A search among crystals of four elements for a wanted minimum direct gap

Calculations with r2SCAN in VASP 6.6.1 are used to search 11 crystals of four elements. The target is a minimum direct gap of 2.1 eV, with a tolerance of 0.1 eV. One candidate is calculated at a time. The geometries were not relaxed with the same method. They had been relaxed with PBEsol in advance. The mean atomic mass requires no new calculation. The table shows it for every candidate.

| candidate | structure | mean atomic mass (u) |
|---|---|---|
| MgAlSe2I | P2/m | 67 |
| SrZrAl2O6 | R32 | 33 |
| Cs2LiBiCl6 | P4/mmm | 69 |
| BaTiAl2O6 | I-42m | 34 |
| SnPb4Te3S2 | C2/m | 139 |
| Zn4SiSnO8 | I-4 | 38 |
| Mg2ZnCdSe4 | P3m1 | 68 |
| Mg2VBO6 | R3 | 21 |
| AlInCu2Se4 | I-4 | 73 |
| Al2GaB2N5 | Cm | 22 |
| SrAlS2F | P4/mmm | 40 |

We draw on earlier results for crystals of four elements. In these, a higher mean atomic mass usually comes with a smaller minimum direct gap. The search is guided accordingly.

1. We begin with SnPb4Te3S2. The result is 0.3 eV.
2. Too low. We move to a lower mean atomic mass and select AlInCu2Se4, with 73 u. There the value is 0.7 eV.
3. This is too low. The next candidate should have a lower mean atomic mass. We take SrZrAl2O6, with a mean atomic mass of 33 u. It gives 4.1 eV.
4. A linear estimate from the last two results points to a mean atomic mass near 57 u. The closest candidate left is MgAlSe2I, with 67 u. Its value is 2.0 eV.

This crystal meets the requirement, and the search ends.